For TiSn2Pb3O9 (Pm), the question is which biaxial strain in the (001) plane gives a volume per atom of 13.377 Å³, within 0.020 Å³. Calculations with PBEsol, run in VASP, are used to answer it. For this question, results exist at -0.8, 0, +0.8 and +1.6 % only.

A first calculation at +1.6 % yields 13.621 Å³.

Because stretching a crystal usually gives it more volume, a result that is too high tells us which side to search on. The next run uses +0.8 % and gives 13.492 Å³.

The last two results, joined by a straight line, reach the target at about +0.09 %. Taking the nearest available setting, 0 %, gives 13.368 Å³.

This is close enough to 13.377 Å³ to stop, after three runs in total.